Choice of a crystal with a prescribed formation energy from crystals that contain barium

To find which of 15 crystals that contain barium has a formation energy of -0.701 eV/atom within 0.090 eV/atom, I calculated the candidates one by one using SevenNet at the SevenNet-0 level. For each candidate, the volume per atom was already available from earlier calculations. These values are as follows.

| candidate | volume per atom (Å³) |
|---|---|
| KBa4P3O (I4/mcm) | 30.3 |
| Ba2AgAuBi2 (P-6m2) | 34.2 |
| BaSn2PbO6 (P4_2/mcm) | 14.4 |
| Ba3CaNb2O9 (P6_3/mmc) | 16.3 |
| Ba3ZrSn2O9 (Cmmm) | 14.9 |
| BaMnCoGe2 (Fdd2) | 20.8 |
| Ba2TaSnO6 (P4/mmm) | 14.9 |
| BaAl2AuGe (I4mm) | 23.0 |
| BaSrTa2O6 (Fm-3m) | 13.8 |
| BaSrNb2O6 (Fm-3m) | 14.0 |
| Ba3CaNb2O9 (P-3m1) | 15.4 |
| Ba2HfTaO6 (Fm-3m) | 14.5 |
| BaCdAsF (P4/nmm) | 24.2 |
| BaSrZrSnO6 (Pmmm) | 14.7 |
| BaInF3 (cubic perovskite) | 22.3 |

Earlier results show a tendency among crystals that contain barium: a larger volume per atom mostly goes with a higher formation energy. This served as a guide for the choice. I began with Ba3CaNb2O9 (P6_3/mmc), which gave -2.927 eV/atom. As the result was below the target, the next candidate needed a larger volume per atom. KBa4P3O, with 30.3 Å³, gave -1.288 eV/atom. To bring the value up, I chose Ba2AgAuBi2, whose volume per atom is larger at 34.2 Å³. Its result was -0.757 eV/atom. This crystal is the one that was sought, and the search ended after three runs.